Which crystal has an electron affinity of 2.03 eV, within 0.10 eV? There are 15 films with (11-20) faces to choose from. We calculate the electron affinity for one at a time, with LDA in VASP 6.6.1. From earlier calculations, each candidate has a known band gap. The table gives them.

| candidate | crystal structure | film | band gap (eV) |
|---|---|---|---|
| GeSn2C(11-20) | R3m | 5.8 Å | 0.2 |
| Ga3SbP2(11-20) | P3m1 | 7.9 Å | 0.8 |
| Al2AsP(11-20) | P3m1 | 3.9 Å | 2.0 |
| AlGa4P5(11-20) | R3m | 7.6 Å | 1.1 |
| SrHfN2(11-20) | R-3m | 9.9 Å | 0.7 |
| AlGa2Sb3(11-20) | P3m1 | 8.6 Å | 0.5 |
| InSb(11-20) | wurtzite | 6.8 Å | 0.6 |
| Cd5Te4S(11-20) | R3m | 8.9 Å | 1.4 |
| Al2Ga2As3P(11-20) | R3m | 5.9 Å | 0.2 |
| Na2YScF8(11-20) | – | 8 Å, Sc at the surface | 6.4 |
| Al2In3AsP4(11-20) | R3m | 6.1 Å | 0.5 |
| Mg4Se3S(11-20) | R3m | 10.3 Å | 2.7 |
| MgGeO3(11-20) | R-3 | 9.8 Å | 2.7 |
| MgCdTe2(11-20) | P3m1 | 4.5 Å | 2.6 |
| GaInAsN(11-20) | R3m | 3.6 Å | 1.3 |

To choose, we look at earlier results for films with (11-20) faces. There, a smaller electron affinity mostly goes with a larger band gap. For AlGa2Sb3(11-20), the first candidate, we get 4.28 eV. The result lies above the target. So we turn to Mg4Se3S(11-20), which has a larger band gap of 2.7 eV. Its value is 3.63 eV. This is too high. So we pick a crystal with a larger band gap: Na2YScF8(11-20), with 6.4 eV. It gives 2.07 eV. This matches the target of 2.03 eV, so this crystal is the answer.